Calculations with PBEsol in VASP are carried out at several settings of pressure in order to determine where the elastic constant C44 of LiNbO3 (R3c) reaches 78.3 GPa, within 1.0 GPa. The set of admissible settings is restricted to 0, 4, 8 and 16 GPa.

Starting at 16 GPa, the value obtained is 87.1 GPa. At the extreme setting used first, the computed value is too high. The remaining settings lie on a single side, and 8 GPa is taken next. It gives 77.9 GPa.

This value agrees with the target of 78.3 GPa within the tolerance, so no further run is required. Interpolation between the calculated points places the exact value of 78.3 GPa at approximately 8.35 GPa.